Which biaxial strain in its plane gives As4Te3S3 (single layer) a film height of 6.642 Å, within 0.030 Å? Runs with PBEsol in VASP settle it. Runs are possible only at the following settings: -3, -1.5, 0, +1.5 and +3 %.

A run at -3 % yields 7.193 Å. Starting at the extreme setting left a value that is too high. Every remaining setting lies on one side. The next run uses -1.5 % and gives 6.926 Å. A straight line through the two latest runs points to about +0.1 %. The run at 0 %, closest to it, gives 6.767 Å. By a straight line through the last two points, the target lies at about +1.2 %. +1.5 % is the nearest setting and gives 6.648 Å. The result lies within the tolerance, so no further run is needed.

The table gives every run from this text in the order it was made.

```
strain (%)  height (Å)
-3               7.193
-1.5             6.926
0                6.767
1.5              6.648
```